Among 12 crystals that contain germanium, a minimum direct gap of 1.94 eV, within 0.09 eV, is sought. Each candidate is calculated in turn with LDA in GPAW 26.7.0. The structures used here were relaxed with PBEsol in advance.

Known mean atomic mass of the candidates:

```
candidate    structure  mean atomic mass (u)
SiGe              R-3m                 50.36
SiGe3O8           P2/m                 31.16
Si3Ge2SnN8          Pm                 32.88
Os4Si3Ge            R3                114.73
Ge4SnTe5            Cm                104.72
Hf2GeN4             Pm                 69.38
Cs4TiGeCl12       R-3m                 59.86
Ru4Si3Ge            R3                 70.15
GeSb2O6          P-31m                 45.79
Si3Ge            P-4m2                 39.22
ZrTiGe2O6         I4mm                 38.03
SiGe3O8           C2/m                 31.16
```

Among crystals that contain germanium, those with a higher mean atomic mass have mostly had a smaller minimum direct gap in earlier results, and the search uses this.

The search starts with Hf2GeN4, which gives 1.55 eV. The value falls short of the target, so the next candidate has a lower mean atomic mass. SiGe, at 50.36 u, gives 0.84 eV. The rule of thumb fails for SiGe, whose result lies further from the target. The mean atomic mass is not the only factor. Since we are below the target, we look for a lower mean atomic mass. For SiGe3O8 (P2/m) it is 31.16 u, and the result is 2.13 eV. Drawing a straight line through the two most recent results points to a mean atomic mass of roughly 33.99 u. Among the candidates left, Si3Ge2SnN8 lies closest, at 32.88 u, and its calculation returned 2.60 eV. Contrary to the rule of thumb, the result for Si3Ge2SnN8 moved away from the target, which shows that mean atomic mass is not all that counts. Since the last result exceeded the target, GeSb2O6 was tried next, as its mean atomic mass of 45.79 u was higher. It gave 1.88 eV. That is close enough to the target, and this crystal is the one looked for.